## Which crystal fits? A target mean nearest-neighbour distance among crystals of space group R3m that contain nitrogen

Which of 13 crystals of space group R3m that contain nitrogen has a mean nearest-neighbour distance of 1.69 Å, within 0.02 Å? We calculate the mean nearest-neighbour distance for one candidate at a time. Each run uses PBEsol in ABINIT.

The mean atomic mass is already known for each candidate. The table lists it.

```
candidate   mean atomic mass (u)
InBN2                         38
GaInN2                        53
ScAl2InN4                     34
ScBN2                         21
YScAl2N4                      30
AlBN2                         16
InAlN2                        42
ScAlN2                        25
Si3GeSn2N8                    36
ZrHf2N2                       95
ZrVCN                         42
ScAl2GaN4                     28
Zr2Si3GeN8                    32
```

The choice is guided by earlier results for crystals of space group R3m that contain nitrogen. In those, the mean atomic mass and the mean nearest-neighbour distance mostly increase together. A higher mean atomic mass therefore points to a larger mean nearest-neighbour distance.

The first calculation is for ScAlN2. It gives 1.95 Å.

The result is above the target. The next candidate should have a lower mean atomic mass. We take AlBN2, whose mean atomic mass is 16 u. It gives 1.64 Å.

A straight line through the last two results puts the target at a mean atomic mass of about 17 u. Of the remaining candidates, ScBN2 comes nearest, with 21 u. It gives 1.70 Å.

The result is close enough to the target. This crystal is the answer.